At which share of Y replaced by Pb does the lattice parameter a of YS (rock salt) reach 5.5889 Å, within 0.0200 Å? We answer this with PET-OMAD-S calculations in UPET 0.3.1. We can run calculations at 0, 25, 50, 75 and 100 %, and at no other settings.

A first calculation at 50 % yields 5.6912 Å.

This is too high, and a single run does not show which way to go, so a second run follows at 75 %. It gives 5.7999 Å.

A straight line through the last two runs reaches the target at about 26 %. The nearest available setting is 25 %, which gives 5.5774 Å.

That is within the tolerance, so the search stops here.